# A search of crystals of space group P4/mmm for a specified formation energy

Which of 8 crystals of space group P4/mmm has a formation energy of -2.442 eV/atom, within 0.090 eV/atom? We calculated the formation energy with rSCAN in VASP, one candidate at a time.

As a starting point, the table below lists the mean nearest-neighbour distance of each candidate as obtained in earlier calculations.

```
candidate  mean nearest-neighbour distance (Å)
ScAlN2                                  2.1523
Sr2NbPbO6                               2.2233
PbSbNO2                                 2.1889
LaYAl2O6                                2.0060
Ge2SeS                                  2.7573
Pb2SeS                                  3.0297
CoNiRu2                                 2.5126
Sn2SeS                                  2.9554
```

Among crystals of space group P4/mmm, a larger mean nearest-neighbour distance has mostly been found together with a higher formation energy in earlier results, and the selection of candidates was guided accordingly.

The search started with Ge2SeS, whose formation energy comes out as -0.135 eV/atom. With the value above the target, the search moved to LaYAl2O6, a crystal with a smaller mean nearest-neighbour distance (2.0060 Å), which gives -3.649 eV/atom. Linear estimation from the two most recent results points to a mean nearest-neighbour distance of about 2.2641 Å. Among the remaining crystals, Sr2NbPbO6, with 2.2233 Å, is closest and gave -2.490 eV/atom. This crystal thus satisfies the target of -2.442 eV/atom within the tolerance and is the one sought.